At which biaxial strain in the (001) plane does the maximum zone-centre phonon frequency without LO shift of CaO (rock salt) reach 294.3 cm⁻¹, within 2.0 cm⁻¹? Calculations with PBEsol in VASP 6.6.1 can answer this. Runs were possible at a fixed set of settings only. These were 0, +1.2, +2.4 and +3.6 %.

The first run is at 0 %. It gives 276.7 cm⁻¹. The first run sat at one end of the range of settings, and its value was too low. That leaves only settings on one side. The next run uses +2.4 %. It gives 311.2 cm⁻¹. A linear estimate from the last two results points to about +1.2 %. We run the closest setting, +1.2 %, and get 295.1 cm⁻¹. That is within the tolerance, and the search ends.